Which of 11 crystals of space group Pm has a formation energy of -1.348 eV/atom, give or take 0.080 eV/atom? To answer this, we calculate the formation energy of one candidate after another, using PBEsol in Quantum ESPRESSO. The following table shows the known mean atomic mass of all candidates.

```
candidate    mean atomic mass (u)
AlGa3As3P                   61.49
Pd3PtGe4                   100.61
AlGa5Sb6                    92.18
TiW2MoGe8                   91.04
NiPdRu2Si4                  59.95
Co2NiIrGe4                  82.41
ZrTiSnPb3O9                 68.23
Be3CdO4                     25.43
Al4Ga3InN8                  34.00
TiNi3Si3Ge                  47.60
ZnAl6SiN8                   22.96
```

The choice of candidates is guided by earlier results for crystals of space group Pm, in which a higher mean atomic mass mostly comes with a higher formation energy.

The calculation for Co2NiIrGe4, our first candidate, yields -0.305 eV/atom.

The result lies above the target. Following the rule of thumb, we pick a crystal whose mean atomic mass is lower, namely TiNi3Si3Ge (47.60 u), and obtain -0.412 eV/atom.

Too high. A crystal with a lower mean atomic mass should bring us closer, so we try ZnAl6SiN8 with 22.96 u, which gives -1.317 eV/atom.

This matches the target of -1.348 eV/atom, so the search stops after three runs.